The aim is to find the biaxial strain in the (001) plane at which ZrHfTi2N4 (Cmmm) attains a density of 7.81 g/cm³ (tolerance 0.02 g/cm³). Calculations with PET-OMAD-S in UPET 0.3.1 are used to answer this. The admissible settings are limited to 0, +1.5, +3 and +4.5 %.

Starting at 0 %, the value obtained is 8.29 g/cm³. At this stage the result is too high. It is known that stretching a crystal usually lowers its density. The search therefore moves to +1.5 %, where the value is 8.14 g/cm³. A linear estimate from the last two results places the target near +4.8 %. At +4.5 %, the closest setting available, the value is 7.81 g/cm³. This meets the target within the tolerance. The search concludes after three runs.